At what biaxial strain in the (001) plane does the density of Si2GeO6 (C2) reach 3.131 g/cm³, within 0.008 g/cm³? Calculations with rigid-ion Morse in LAMMPS were used to find out. Calculations are available only at the following settings: -3, -2, -1 and 0 %.

Starting from 0 %, the first result is 3.019 g/cm³. The value so far is too low. Since stretching a crystal usually lowers its density, the next setting to try is −1 %, which gives 3.075 g/cm³.

A straight-line estimate through the last two runs lands at about −2.0 %. Since −2 % is the nearest available setting, that was run next, giving 3.131 g/cm³. This is within the tolerance of the target, so the search stops here after three runs.